We look for the strain along [100] under uniaxial stress that brings the transverse strain of Si3GeC2 (Imm2) to -0.17 %, allowing a deviation of 0.03 %. Each run uses PET-MAD-S 1.6 in UPET 0.3.1. Calculations can only be carried out at the following settings: -1.6, -0.8, +0.8 and +1.6 %.

The search begins with a run at -0.8 %, which gives 0.14 %. It is known that a crystal that is stretched in one direction usually shrinks across it. Since the value so far is too high, this points the search toward +1.6 %, and that setting gives -0.31 %. From a straight line through the two latest points, the target should be near +0.85 %. At +0.8 %, the nearest possible setting, we get -0.16 %. The run at +0.8 % gives -0.16 %, within the allowed range around -0.17 %. So the answer is +0.8 %, found in three runs.

Here are all the runs in the sequence in which they were done.

| strain (%) | transverse strain (%) |
|---|---|
| -0.8 | 0.14 |
| 1.6 | -0.31 |
| 0.8 | -0.16 |